The electron affinity of ZnCd3Se2S2 (Cm) should come to 3.97 eV, within 0.03 eV. The question is which thickness of a film with (010) faces achieves this, and LDA calculations in SIESTA 5.4.2 settle it. These calculations start from structures relaxed with PBEsol. Runs were possible at a fixed set of values, namely 4.1, 6.2, 8.3 and 10.3 Å.

A first run at 4.1 Å returns 3.58 eV. Starting at one end of the range gave a value below the target. The search can now only go in one direction. It continues with 8.3 Å. The result there is 4.15 eV.

The target is caught between 4.1 Å and 8.3 Å. So we run at 6.2 Å, inside that range. It yields 3.95 eV. That is within the tolerance, so the search ends here.